### Selecting from crystals that contain oxygen by volume per atom

Here we search 13 crystals that contain oxygen for a volume per atom of 12.4 Å³ within 0.4 Å³. We run PBE+D3(BJ) calculations in VASP 6.6.1, one candidate after the other. To guide the search we use the mean atomic mass, already known for each candidate and listed below.

```
candidate,structure,mean atomic mass (u)
Mg3ZnO4,Pm-3m,25.29
ZnO,P4/nmm,40.69
MgBe3O4,I-42m,14.42
AgPO2,P4mm,42.71
FeNiO4,R-3m,29.76
Hg2GeO4,Fddd,76.83
Mn2FeO6,Cmce,29.08
HfWO4,P-6m2,71.05
ZrGe2SnO8,Pmm2,40.27
MgBe3O4,P3m1,14.42
Cd3Pb5O8,Imm2,93.83
LaBiTe2O,P4/nmm,123.82
BeSO4,F-43m,17.51
```

For crystals that contain oxygen, earlier results give a useful rule: the mean atomic mass and the volume per atom mostly rise together, so a higher mean atomic mass points to a larger volume per atom. We let this guide the search.

We start with ZrGe2SnO8. Its volume per atom is 11.0 Å³. Too low. We therefore choose AgPO2, with a higher mean atomic mass of 42.71 u, and obtain 12.2 Å³. At 12.2 Å³, AgPO2 meets the target of 12.4 Å³, and the search ends after two runs.